**Finding a target maximum zone-centre phonon frequency without LO shift among crystals of space group I-4m2**

The question is which of 8 crystals of space group I-4m2 comes within 20 cm⁻¹ of a maximum zone-centre phonon frequency without LO shift of 705 cm⁻¹. Calculations with PBEsol in Quantum ESPRESSO 7.5 check one candidate at a time. Each candidate already has a calculated bulk modulus. The values are these:

| candidate | bulk modulus (GPa) |
|---|---|
| Ga2BSbAs2 | 76.61 |
| AlIn4Sb5 | 44.68 |
| TaSi2C3 | 211.82 |
| AlIn4As5 | 58.73 |
| TiSi2C3 | 199.64 |
| In5As2P3 | 61.75 |
| HfBN2Cl | 149.17 |
| AlIn4P5 | 70.78 |

For crystals of space group I-4m2, earlier results link a higher bulk modulus to a higher maximum zone-centre phonon frequency without LO shift in most cases. The search uses this to pick candidates.

The first candidate is In5As2P3, with a maximum zone-centre phonon frequency without LO shift of 317 cm⁻¹.

That is too low, so the next candidate has a higher bulk modulus: HfBN2Cl, at 149.17 GPa. It gives 1655 cm⁻¹.

A linear estimate points to a bulk modulus of roughly 87.10 GPa. The closest remaining candidate is Ga2BSbAs2, with 76.61 GPa. It yields 554 cm⁻¹.

No candidate is left to try in the range that matters. The rule guiding the search, together with the results so far, puts the bulk modulus of the wanted crystal between 76.61 GPa and 149.17 GPa. The closest value so far is 554 cm⁻¹, for Ga2BSbAs2. The search ends here.